I want the pressure at which CdSnSeS (P4/mmm) has a lattice parameter c of 5.666 Å, to within 0.005 Å. To find it, I run PBE calculations in Quantum ESPRESSO 7.5. For the calculations, I am limited to 0, 1, 2, 3 and 4 GPa.

I start at 0 GPa, which gives 5.692 Å. The result is too high. I know that pressure usually shortens the lattice parameters, so the next setting is 2 GPa. It gives 5.637 Å. A linear estimate from the last two runs puts the target at about 0.9 GPa. I use the nearest setting, 1 GPa, and obtain 5.663 Å. I am now within the tolerance of the target and stop after three runs.